## Finding the pressure at which CsO2 (I4/mmm) reaches a target lattice parameter c

To answer at which pressure the lattice parameter c of CsO2 (I4/mmm) reaches 7.30 Å within 0.01 Å, runs with PBE in VASP 6.6.1 are carried out. Only the settings 0, 0.5, 1, 1.5 and 2 GPa were available for the runs.

At 0 GPa, the first run yields 7.35 Å. It is known that pressure usually shortens the lattice parameters. With the present value too high, the next run therefore uses 1 GPa, which yields 7.25 Å.

According to a linear estimate from the last two runs, the target lies near 0.50 GPa. The closest available setting, 0.5 GPa, gives 7.30 Å. With this value inside the tolerance, the search is complete after three runs.